## KMgF3 (cubic perovskite): setting the volume per atom by varying the biaxial strain in the (001) plane

For KMgF3 (cubic perovskite), the biaxial strain in the (001) plane is sought at which the volume per atom comes to 13.07 Å³ (within 0.03 Å³). Calculations with PET-OMAD-S in UPET 0.3.1 were used for this. Apart from 0, +1, +2 and +3 %, no settings are accessible to the runs.

A first calculation was made at 0 %, giving 12.72 Å³. The value so far is too low. Since stretching a crystal usually gives it more volume, the next run uses +1 %, which gives 12.90 Å³.

A linear estimate from the last two runs puts the target at about +1.9 %. The closest setting available, +2 %, was used and gives 13.09 Å³. This falls within the tolerance, so the search is complete after three runs.